**Finding a crystal with a set effective hole mass among crystals that contain silicon**

The question was which of 13 crystals that contain silicon has an effective hole mass of 0.9 mₑ, within 0.1 mₑ. We calculated the effective hole mass for one candidate at a time with LDA in GPAW 26.7.0.

From earlier calculations we had the following values of band gap for the candidates.

```
candidate      structure  band gap (eV)
TiSi7C8             P3m1            0.8
HfNiSi      half-Heusler            0.8
ZrSiO4              Pmmn            2.5
ScTaSi2O8          I-4m2            3.7
Sr2SiGeO6         P4/mmm            1.4
TiSi3C4             P3m1            1.0
Si3N4               P31c            4.6
Mg2SiGeN4             Pc            3.7
Si2SnO6               C2            3.4
TiSi2C3            I-4m2            0.8
Si3SnO8             Pmmm            3.4
TiNiSi      half-Heusler            0.8
SiGeSn6O16          Pmmm            1.3
```

The choice followed earlier results for crystals that contain silicon, in which a larger band gap was mostly accompanied by a larger effective hole mass.

The search began with Si3SnO8. Its effective hole mass was 1.3 mₑ. This was too high, so a crystal with a smaller band gap came next: Sr2SiGeO6, whose band gap is 1.4 eV. It gave 0.9 mₑ. That matched the target of 0.9 mₑ, and no further crystals were checked.